Which pressure gives InCuI4 (C2/m) a mean nearest-neighbour distance of 2.84 Å, to within 0.01 Å? Calculations with rev-vdW-DF2 in Quantum ESPRESSO are used to find out. Consider only 0, 2, 4 and 8 GPa, since runs at any other setting are not possible here.

We begin at 8 GPa and obtain 2.76 Å.

The value so far is too low. Since pressure usually brings the atoms closer together, the next setting is 2 GPa. It gives 2.84 Å. This lies within the tolerance, and the search ends.